Finding the biaxial strain in the (0001) plane at which Ga3In2Sb5 (R3m) reaches a wanted density

This search targets a density of 5.40 g/cm³ (within 0.01 g/cm³) for Ga3In2Sb5 (R3m), varying the biaxial strain in the (0001) plane. All runs use SevenNet-l3i5 in SevenNet. Runs can be performed at -2, -1, 0, +1 and +2 %, but not at any intermediate setting.

Our first run is at 0 % and gives 5.33 g/cm³. The result so far is too low. Since stretching a crystal usually lowers its density, we move to -2 %, which gives 5.47 g/cm³. By a linear estimate the target lies near -1.0 %. The nearest setting we can use is -1 %, which gives 5.40 g/cm³. This matches the target of 5.40 g/cm³ within the tolerance, so the search ends.